For Zn4SeS3 (P3m1), the biaxial strain in the (11-20) plane is varied until the minimum direct gap reaches 1.42 eV within 0.01 eV, with each run calculated by PBEsol in VASP. At settings other than 0, +0.5, +1 and +1.5 %, no runs could be done.

We start at 0 %, which gives 1.56 eV.

With the first run at the limit of the range and its value too high, only the settings on the far side were left to try. +0.5 % came next and gave 1.49 eV.

From a straight line through the last two runs, the target should be reached near +1.00 %. The run at +1 %, the nearest available setting, gives 1.42 eV.

The result lies close enough to 1.42 eV to count as a match, and the search stopped here.